At which pressure does the median optical transition energy of CO2 (rutile) come to 11.590 eV, within 0.030 eV? This question is answered here with HSE06+D3 calculations in VASP 6.6.1. Only the settings 0, 2, 4 and 8 GPa were available for the runs.

The search begins at 0 GPa, where the result is 11.381 eV. A value below the target was obtained in the first run, which used a setting at one end of the range. The search is therefore continued on the one remaining side, with 2 GPa. The result is 11.593 eV. Since this result lies within the tolerance, the search was complete after two runs.